We want to find the biaxial strain in the (001) plane at which Cu2AgPd3Sn2 (Pm) has a volume per atom of 16.357 Å³, give or take 0.020 Å³. To get there, we run PBE in VASP 6.6.1. The runs are limited to -0.8, 0, +0.8 and +1.6 %, with nothing in between.

First try: +1.6 %, which gives 16.592 Å³. We know that stretching a crystal usually gives it more volume. With the current value too high, the sensible next step is 0 %, and that gives 16.359 Å³. This is close enough to 16.357 Å³, within the tolerance, so the search is done after two runs.